The change in volume per atom of GaAs (zinc blende) should come to -1.12 %, within 0.10 %. The pressure that achieves this is sought with PBEsol in VASP 6.6.1. At 0.5, 1, 1.5 and 2 GPa a run is possible, and at no other setting.

Starting at 1 GPa yields -1.36 %. Below target. A second run at 1.5 GPa is needed to see the direction, and it gives -2.01 %. The step made things worse. So the next run goes the opposite way, to 0.5 GPa, and returns -0.68 %. With 0.5 GPa and 1 GPa adjacent and the target of -1.12 % between their results, the search can go no further. Each misses the tolerance. The closer one is 1 GPa, giving -1.36 %. A line through both results meets the target at about 0.82 GPa.